Among 9 crystals of three elements, one with an entropy at 298 K of 15.68 J/(K·mol of atoms), within 0.80 J/(K·mol of atoms), was sought. The entropy at 298 K was calculated for one candidate at a time with UPET at the PET-OMAD-S level. The table below gives the volume per atom of each candidate, as obtained in earlier calculations.

```json
[
  {"candidate": "Ti4CN3", "structure": "Pm-3m", "volume per atom (Å³)": 9.41},
  {"candidate": "Ga4As3N", "structure": "P-43m", "volume per atom (Å³)": 19.40},
  {"candidate": "MgZnO2", "structure": "R-3m", "volume per atom (Å³)": 9.54},
  {"candidate": "LaCu2Si2", "structure": "Fmmm", "volume per atom (Å³)": 16.52},
  {"candidate": "CsYS2", "structure": "R-3m", "volume per atom (Å³)": 27.88},
  {"candidate": "B3Sb2As", "structure": "Imm2", "volume per atom (Å³)": 16.32},
  {"candidate": "CoAsS", "structure": "P2_13", "volume per atom (Å³)": 13.89},
  {"candidate": "B4Sb3P", "structure": "P-43m", "volume per atom (Å³)": 16.00},
  {"candidate": "Sr4Te3Se", "structure": "Pm-3m", "volume per atom (Å³)": 34.49}
]
```

Since, for crystals of three elements, a larger volume per atom has mostly been accompanied by a higher entropy at 298 K in earlier results, candidates are chosen with this in view. A first calculation for CoAsS gave 22.29 J/(K·mol of atoms). Since the last result was too high, a candidate with a smaller volume per atom was taken. For Ti4CN3 (9.41 Å³), 13.76 J/(K·mol of atoms) was obtained. A linear estimate from the last two results indicated a volume per atom of about 10.42 Å³. The nearest remaining candidate, MgZnO2 (9.54 Å³), yielded 18.51 J/(K·mol of atoms). The search was stopped after three runs. As follows from the results collected and the rule applied, the wanted crystal should have a volume per atom between 9.41 Å³ and 9.54 Å³. No candidate in this interval remains to be tried. Of the values obtained, 13.76 J/(K·mol of atoms) for Ti4CN3 came closest to 15.68 J/(K·mol of atoms).